The aim is to find the uniaxial strain along z that brings the volume per atom of InPd (CsCl type) to 17.87 Å³, with a tolerance of 0.04 Å³. Runs were done with PBE in the unnamed plane-wave code. Calculations can be carried out at -2.5, -2, -1, -0.5, 0, +1, +1.5, +2, +2.5 and +3 % only.

The initial run was done at +1.5 % and yields 18.34 Å³. The value so far is too high. Since stretching a crystal usually gives it more volume, the next run uses 0 %, which gives 18.07 Å³. The linear estimate based on the last two points is about −1.11 %. Since −1 % is the nearest setting that can be used, it was run next and yields 17.89 Å³. This falls within the tolerance, so the search is complete after three runs.